MgZn4CuO6 (P3m1): finding the pressure that gives the wanted density

The task: find the pressure at which MgZn4CuO6 (P3m1) has a density of 5.33 g/cm³, within 0.02 g/cm³. We use CHGNet 0.3.0 in the chgnet package for each run. Keep the available settings in mind. They are 0, 2, 4 and 8 GPa, and nothing in between.

We start at 4 GPa. The result is 5.19 g/cm³.

With the value too low, we look to what we know: pressure raises the density. This points to 8 GPa, which gives 5.33 g/cm³.

Good, that is within the tolerance. No more runs are needed.